The goal is a density of 5.579 g/cm³ for GaInBSb3 (Cm), give or take 0.005 g/cm³. The question is what strain along [010] under uniaxial stress gets there. We use PET-OMat-S calculations in UPET to find out. Runs were possible at a fixed set of settings only. These were -1, 0, +1 and +2 %.

The first run is at 0 %. It gives 5.640 g/cm³. The current value is too high. Here the physics helps, since stretching a crystal usually lowers its density. The next setting is therefore +1 %. It gives 5.611 g/cm³. A straight line through the last two runs hits the target at about +2.1 %. The nearest available setting is +2 %. It gives 5.580 g/cm³. That is within the tolerance, and the search ends.